### Screening crystals of space group C2/m for a target formation energy

This search covers 12 crystals of space group C2/m. The target is a formation energy of -0.58 eV/atom, within 0.06 eV/atom. MACE-MPA-0 calculations in MACE are run for one candidate at a time.

Earlier calculations provide one mean nearest-neighbour distance per candidate. The table lists these values.

| candidate | mean nearest-neighbour distance (Å) |
|---|---|
| NbW2Si6 | 2.62 |
| Pt5Si3Ge2 | 2.45 |
| Mg6Si2SO | 2.33 |
| Pb6Se5S | 3.06 |
| VMnSi4 | 2.49 |
| W2Mo5 | 2.73 |
| HfPtSn2Se8 | 2.61 |
| Fe3NiAg2Pt6 | 2.68 |
| GeSn3O8 | 1.99 |
| Zr6CN5 | 2.30 |
| LiInO | 2.00 |
| Zr4VCr2N7 | 2.15 |

Among crystals of space group C2/m, a larger mean nearest-neighbour distance mostly goes with a higher formation energy. The search uses this rule to choose the next candidate.

1. The calculation for LiInO comes first. It yields -1.19 eV/atom.
2. Too low, so we move to a larger mean nearest-neighbour distance. The candidate is Zr6CN5, at 2.30 Å. The calculation yields -1.63 eV/atom.
3. The result for Zr6CN5 runs against the rule. Clearly mean nearest-neighbour distance is not the only factor. To raise the result, the next crystal has a larger mean nearest-neighbour distance: W2Mo5, at 2.73 Å. Its calculation gives 0.00 eV/atom.
4. The target is estimated at a mean nearest-neighbour distance of about 2.58 Å by a straight line through the last two points, and HfPtSn2Se8, with 2.61 Å, is the closest remaining choice. It gives -0.57 eV/atom.

This crystal fulfils the target of -0.58 eV/atom. The search is complete.